At which strain along [0001] under uniaxial stress does the minimum direct gap of Mg2SnF6 (P-62m) come to 3.88 eV, within 0.01 eV? Runs with LDA in GPAW 26.7.0 were made to find out. No runs were possible between or beyond the listed settings, which were -1, -0.5, 0, +0.5 and +1 %.

A first run at 0 % gave 3.94 eV. The result exceeded the target, but a single run gave no direction. A second run at +1 % gave 4.01 eV. From the last two runs, a linear estimate pointed to about -0.86 %. At -1 %, the nearest setting available, the result was 3.88 eV. The result fell within the tolerance, and no further runs were needed.